Here we search for the thickness of a hydrogen-capped film with (110) faces that gives SiC (zinc blende) a band gap of 4.108 eV, to within 0.040 eV. The calculations are done with PBE0@PBE, using GPAW. The crystal structures used here were relaxed beforehand with a different method, PBEsol. Only the following settings are open to us for calculations: 4.6, 6.2, 7.7 and 9.2 Å. Any answer must come from one of these.

The first run, at 4.6 Å, gives 4.378 eV.

With 6.2 Å, the next run gives 4.082 eV. We chose this setting because the first run, made at one end of the range, gave a value that was too high, which leaves only the settings on one side. This is close enough to the target of 4.108 eV, so the search ends after two runs.